This section describes a search: at which pressure does the transverse speed of sound of Al2O3 (R-3c) come to 6.27 km/s, within 0.01 km/s? The calculations were done with PET-OMAD-S, using UPET. Only the settings 0, 1.5, 3, 4.5 and 6 GPa can be computed, and the search is restricted to these values.

A first run at 4.5 GPa yields 6.29 km/s.

Since the result is too high and the direction is not yet known, a second run follows at 1.5 GPa, giving 6.24 km/s.

Following a straight line through the last two runs leads to roughly 3.3 GPa. The closest available setting, 3 GPa, yields 6.27 km/s.

The run at 3 GPa, with 6.27 km/s, is within tolerance, so 3 GPa is the answer. In total we needed three runs.